The aim here is to find the strain along [100] under uniaxial stress at which the volume per atom of YSc2InN4 (I4/mmm) reaches 12.497 Å³, within 0.008 Å³. This is done with calculations using PBEsol in VASP 6.6.1. No settings other than 0, +0.75, +1.5 and +2.25 % can be used in the calculations.

A first run is made at 0 %, and it gives 12.402 Å³.

At this stage the value is too low. Since stretching a crystal usually gives it more volume, the search moved to +0.75 %, and the calculation there gave 12.451 Å³.

Following a straight line through the last two points, the target should be reached at about +1.45 %. At +1.5 %, the closest setting available, the result is 12.501 Å³.

This meets the target of 12.497 Å³ within the tolerance, and the search ends.